A minimum direct gap of 1.15 eV, within 0.06 eV, was sought among 12 crystals that contain gallium by calculating one candidate at a time with r2SCAN+D3(BJ) in GPAW.

Earlier calculations have provided the mean nearest-neighbour distance for each candidate. These values are given below.

| candidate | mean nearest-neighbour distance (Å) |
|---|---|
| GaInS2 (P-3m1) | 2.4307 |
| Ga3CuP2Te2 (P-4m2) | 2.4400 |
| GaTeCl (Pnnm) | 2.3444 |
| Ga2AsP (P-4m2) | 2.3921 |
| Ga4TeSeS2 (Cm) | 2.4278 |
| Al2GaAs2P (I-4m2) | 2.4111 |
| Al3GaAs2P2 (P3m1) | 2.3945 |
| Ga4Te3Se (Pm) | 2.5153 |
| GaInSeS (R3m) | 2.4907 |
| GaN (NiAs type) | 2.1254 |
| Ga3InSe3S (P3m1) | 2.4695 |
| Ga3InSe4 (Cm) | 2.4750 |

The selection was guided by earlier results for crystals that contain gallium, in which a larger mean nearest-neighbour distance is mostly accompanied by a smaller minimum direct gap.

1. A value of 1.64 eV was obtained for the first candidate, Ga2AsP.
2. A crystal with a larger mean nearest-neighbour distance was needed after this high value, and Ga3InSe3S, at 2.4695 Å, was calculated, giving 1.12 eV.

This crystal was therefore identified as the one sought, after two runs.